The minimum direct gap of NaCu3O2 (R-3m) is calculated at several values of pressure with WC in Elk, until it reaches 1.377 eV to within 0.006 eV. The geometries come from an earlier relaxation with PBEsol. The settings open to calculation are limited to 0, 2.5, 5 and 10 GPa.

The first run, at 0 GPa, gives 1.309 eV.

With the first result too low at an end of the range, only one side of the settings was left to try. Setting 2.5 GPa came next and yielded 1.347 eV.

On a linear estimate from the two latest runs, the target lies near 4.5 GPa. The nearest setting is 5 GPa, giving 1.381 eV.

As this is within the tolerance around the target, the search ends.

Below is the full set of runs, listed in the order performed.

```
pressure (GPa)  minimum direct gap (eV)
0                                 1.309
2.5                               1.347
5                                 1.381
```